A crystal with the wanted maximum zone-centre phonon frequency without LO shift among crystals that contain tin

We looked for a crystal with a maximum zone-centre phonon frequency without LO shift of 180 cm⁻¹, give or take 20 cm⁻¹, among 12 crystals that contain tin. Candidates were calculated one by one with LDA in VASP.

Earlier calculations give the mean nearest-neighbour distance of each candidate, listed below.

```
candidate,structure,mean nearest-neighbour distance (Å)
Si3Ge4Sn,Pmm2,2.417
CaHf2SnO6,Amm2,2.040
TiCo2Sn,Heusler,2.572
CuPd2Sn,Heusler,2.676
SnO2,P4_2/mnm,2.047
Ni2AgSn,Heusler,2.612
SiSn,wurtzite,2.585
TaAlSn2O6,P4/mmm,2.044
Li2AgSn,Heusler,2.731
Si4SnC5,R3m,1.890
SrHf2SnO6,Amm2,2.083
BaSn2PbO6,P4/mmm,2.198
```

Earlier results for crystals that contain tin show that those with a larger mean nearest-neighbour distance mostly have a lower maximum zone-centre phonon frequency without LO shift. This helps decide which candidate to try next.

We start with Si3Ge4Sn, which gives 404 cm⁻¹. Too high. We move to a larger mean nearest-neighbour distance and try CuPd2Sn (2.676 Å), which gives 187 cm⁻¹. So this is the crystal we were looking for.